At which biaxial strain in the (0001) plane does the in-plane stress of Mg5Zn3O8 (R3m) come to -1.733 GPa, to within 0.400 GPa? Calculations with PBE in VASP 6.6.1 are used to find out. Calculations are available only at the following settings: -1, -0.5, +0.5 and +1 %.

The first run, at +0.5 %, gives 1.747 GPa. So far the value is too high. It is known that more stretching needs more tensile stress. The next setting is therefore -0.5 %, which gives -1.816 GPa. The result is within the tolerance, so no further runs are needed. Total: two runs.